## Adjusting share of In replaced by Al to reach a target mean nearest-neighbour distance in Y2Sc3In3N8 (Pmm2)

The aim is to find the share of In replaced by Al that brings the mean nearest-neighbour distance of Y2Sc3In3N8 (Pmm2) to 2.154 Å, within a tolerance of 0.007 Å. The calculations are carried out with r2SCAN in the unnamed code. Only the settings 0, 33.3, 66.7 and 100 % were available for the calculations.

Starting at 33.3 %, the calculation yielded 2.247 Å. The value exceeds the target, and one run alone does not indicate the direction. A second run at 66.7 % gave 2.190 Å. The last two results, joined by a straight line, indicate roughly 88 %. At 100 %, the closest setting, the result was 2.151 Å. This result falls within the accepted tolerance around the target of 2.154 Å. No further setting was tested.